Aim: the share of P replaced by As that brings the band gap of MgP4 (P2_1/c) to 1.249 eV, within 0.020 eV. Method: r2SCANh in VASP. Before these calculations, I had relaxed the crystal structures with HSE06. My calculations are restricted to the settings 0, 12.5, 50, 75 and 100 %, so I cannot evaluate any value in between.

I begin with a run at 75 % and obtain 0.823 eV.

The result falls short of the target. To see which way to move, I make a second run at 50 %, which gives 0.879 eV.

The value moved toward the target without reaching it, so I continue to 0 %. It gives 1.258 eV.

This is within the tolerance, so I stop here.

Interpolated between the runs, the value of exactly 1.249 eV lies at about 1.2 %.